# Search over the strain along [001] under uniaxial stress for a target uniaxial stress of Zn2PbBi (Pm)

This search looked for the strain along [001] under uniaxial stress that gave Zn2PbBi (Pm) a uniaxial stress of 0.78 GPa, within 0.10 GPa. The uniaxial stress was calculated with PBEsol, using SIESTA 5.4.2. The only settings at which runs could be carried out were -1.6, -0.8, +0.8 and +1.6 %.

I started at −0.8 %, which gave −0.51 GPa. At this point the value was too low. From physics, more stretching needs more tensile stress. Following this, +1.6 % was run next and gave 0.85 GPa. As this was close enough to 0.78 GPa, the search was finished.